Selection by degree of spin polarisation near the Fermi level within a set of crystals of space group F-43m

We look for a crystal among 9 crystals of space group F-43m whose degree of spin polarisation near the Fermi level is 46.0 %, to within 2.0 %. Each candidate is calculated in turn, using r2SCAN in VASP. Before these calculations, all structures had been relaxed with PBEsol.

The known mean atomic mass of each candidate is given in the following table.

```
candidate   mean atomic mass (u)
VAlFeCo                     48.2
SrCaTaRuO6                  50.6
MnCoNi2                     57.8
CoNiCuRu                    70.6
MnInFeCo                    71.1
MnFeCoGe                    60.6
MnNiRhSn                    83.8
FeCoNi2                     58.0
CoNi2Pd                     70.7
```

For crystals of space group F-43m, earlier results link the mean atomic mass and the degree of spin polarisation near the Fermi level. Where the mean atomic mass is higher, the degree of spin polarisation near the Fermi level is mostly lower. This guides the selection.

The calculation for FeCoNi2 comes first. It yields 72.6 %. The target is lower than this result. A candidate with a higher mean atomic mass is therefore chosen. MnInFeCo, at 71.1 u, gives 61.4 %. The value is above the target. The next candidate needs a higher mean atomic mass. MnNiRhSn has 83.8 u and gives 45.3 %. This is the crystal that was looked for. No further candidates need to be checked.